Which of 10 films with (10-10) faces has a surface energy of 1.22 J/m², within 0.10 J/m²? The surface energy is calculated with PBE in Quantum ESPRESSO, one candidate at a time. Earlier calculations give the mean nearest-neighbour distance of each candidate, as listed in the table below.

```json
[
  {"candidate": "K3I2Br(10-10)", "crystal structure": "P-3m1", "film": "4.3 Å", "mean nearest-neighbour distance (Å)": 3.26},
  {"candidate": "CrSb(10-10)", "crystal structure": "NiAs type", "film": "13.9 Å", "mean nearest-neighbour distance (Å)": 2.73},
  {"candidate": "Al2InN3(10-10)", "crystal structure": "P-3m1", "film": "5.2 Å", "mean nearest-neighbour distance (Å)": 1.90},
  {"candidate": "BP(10-10)", "crystal structure": "wurtzite", "film": "8.3 Å", "mean nearest-neighbour distance (Å)": 1.91},
  {"candidate": "Pd6SiGe2(10-10)", "crystal structure": "P-62m", "film": "5.8 Å", "mean nearest-neighbour distance (Å)": 2.49},
  {"candidate": "TaW2(10-10)", "crystal structure": "P-3m1", "film": "3.9 Å", "mean nearest-neighbour distance (Å)": 2.51},
  {"candidate": "Ru(10-10)", "crystal structure": "hcp", "film": "9.4 Å", "mean nearest-neighbour distance (Å)": 2.62},
  {"candidate": "WAs(10-10)", "crystal structure": "wurtzite", "film": "5.2 Å", "mean nearest-neighbour distance (Å)": 2.53},
  {"candidate": "Sc2GaN3(10-10)", "crystal structure": "P-3m1", "film": "8.2 Å", "mean nearest-neighbour distance (Å)": 2.03},
  {"candidate": "YAlPd(10-10)", "crystal structure": "P-62m", "film": "6.2 Å", "mean nearest-neighbour distance (Å)": 2.71}
]
```

In films with (10-10) faces, as earlier results show, the surface energy is mostly lower where the mean nearest-neighbour distance is larger. This points to which candidate to take.

The first candidate is Al2InN3(10-10), with a surface energy of 2.60 J/m².

This is too high, so the next candidate should have a larger mean nearest-neighbour distance: Pd6SiGe2(10-10), with 2.49 Å. It gives 1.24 J/m².

No further crystals need to be checked, since this one is within the tolerance of the target.